We look among 13 crystals that contain arsenic for one whose shear modulus is 88.42 GPa, to within 0.90 GPa. Each candidate is calculated separately with SevenNet-l3i5 in SevenNet 0.13.0. From earlier calculations, the formation energy of each candidate is already known:

```
candidate	structure	formation energy (eV/atom)
Ga7As5N2	R3m	-0.144
In4As3P	Cmmm	-0.049
In6As5P	P3m1	-0.230
Al4SbAs2P	P3m1	-0.417
NiPt3As8	R-3	-0.460
Al7As4P3	C2	-0.568
Ga2In3As5	C2	-0.279
Al3InSb2As2	Pmm2	-0.263
Ga6Sb3As2P	P31m	-0.209
Ga2SbAs	P-4m2	-0.219
Ta2AsP	Imm2	-0.727
Al3BAs2P2	Pmm2	-0.352
Al5SbAs3P	R3m	-0.436
```

The choice is guided by earlier results for crystals that contain arsenic, in which a higher formation energy mostly meant a lower shear modulus.

Ga6Sb3As2P first. Its shear modulus is 23.85 GPa. Since that is too low, we pick a crystal with a lower formation energy, namely Ta2AsP at -0.727 eV/atom. It gives 88.08 GPa. That settles it. This crystal is the one looked for.